I looked for the biaxial strain in the (001) plane at which the volume per atom of SiO2 (rutile) comes to 7.94 Å³, within 0.03 Å³, using RPBE in ABINIT. Runs are possible only at -1.5, 0, +1.5 and +3 %.

Starting at 0 % gives 8.11 Å³. The value so far is too high. Since stretching a crystal usually gives it more volume, the next run was -1.5 %, which gave 7.93 Å³. That is within the tolerance of the target, so the search ends here.